The question addressed is which of 16 crystals that contain mercury reaches a volume per atom of 14.48 Å³, within 0.40 Å³. The volume per atom is obtained candidate by candidate from MACE-MPA-0+D3(BJ) calculations in MACE. For all candidates, the mean atomic mass is available in advance, as shown below.

```
candidate           mean atomic mass (u)
Cd2Hg2TeSeS2 (Pm)                 112.09
Zn3HgSe4 (Pm)                      89.08
Al3InHg2Te8 (C2)                  115.55
Cd4HgSe5 (P6_3mc)                 104.51
Hg2SnSe4 (I-4)                    119.40
HgS (zinc blende)                 116.33
HgCdTe2 (Cm)                      142.05
ZnCd4HgS6 (Pm)                     75.66
Hg8Te6SeS (Pmm2)                  155.08
Hg3SeS2 (C2)                      124.14
Hg2SiO4 (Fddd)                     70.47
HgTe (zinc blende)                164.09
Hg5Te3Se2 (Cm)                    154.37
HgBr (I4/mmm)                     140.25
HgZnTe2 (P6_3mc)                  130.29
CdHg3Br8 (Pmm2)                   112.78
```

Earlier results for crystals that contain mercury show that those with a higher mean atomic mass mostly have a larger volume per atom. This guides the choice of candidates. The search begins with Zn3HgSe4, which gives 24.39 Å³. As the result exceeds the target, the next candidate should have a lower mean atomic mass. Hg2SiO4, at 70.47 u, is chosen and yields 14.59 Å³. It is thus the crystal that was sought, and the search ends here.